Finding the strain along [001] under uniaxial stress at which Ba2AgSbO6 (I4/m) reaches a target density

The question addressed here is which strain along [001] under uniaxial stress brings the density of Ba2AgSbO6 (I4/m) to 6.671 g/cm³, to within 0.006 g/cm³, and it is answered by a series of SevenNet-0+D3(BJ) calculations with SevenNet. Only the settings -2.4, -1.2, 0, +1.2 and +2.4 % are admissible in the runs, which means that the search proceeds over these values alone.

The search opens with a run at 0 %, which gives 6.701 g/cm³. As the current result is too high and stretching a crystal usually lowers its density, the search continues on the side this indicates, with +1.2 %. That run gives 6.670 g/cm³. Since this falls inside the tolerance, the search ends, after two runs in total.